This work finds, by PET-OMAD-S calculations with UPET 0.3.1, the biaxial strain in the (010) plane for which the volume per atom of Ge5C7 (Cm) equals 12.16 Å³ to within 0.02 Å³. The accessible settings are limited to -2.25, -1.5, -0.75 and 0 %.

Starting from -1.5 %, the result is 12.02 Å³. The value so far is too low. Since stretching a crystal usually gives it more volume, the next run uses 0 % and gives 12.33 Å³. Following a straight line through the latest pair of runs points to roughly -0.82 %. The calculation at -0.75 % returns 12.17 Å³. This lies within the tolerance of the target, so the search ends after three runs.

The table below collects every run reported here, ordered as carried out.

```
strain (%),volume per atom (Å³)
-1.5,12.02
0,12.33
-0.75,12.17
```